To find the biaxial strain in the (010) plane that brings the minimum direct gap of NaLi2F3 (P2/m) to 7.35 eV (within 0.01 eV), I ran a series of PBEsol calculations with Quantum ESPRESSO 7.5. The settings available are -1, -0.5, 0, +0.5 and +1 %. No other values can be run.

The first run, at 0 %, gives 7.41 eV. Too high, but a single run doesn't show the trend. A second run at +1 % gives 7.28 eV. From the last two results, a straight line hits the target at roughly +0.46 %. The nearest setting, +0.5 %, gives 7.35 eV. The result is within the tolerance around the target, which ends the search after three runs.

For reference, here are all the runs described above, in the order they were made:

| strain (%) | minimum direct gap (eV) |
|---|---|
| 0 | 7.41 |
| 1 | 7.28 |
| 0.5 | 7.35 |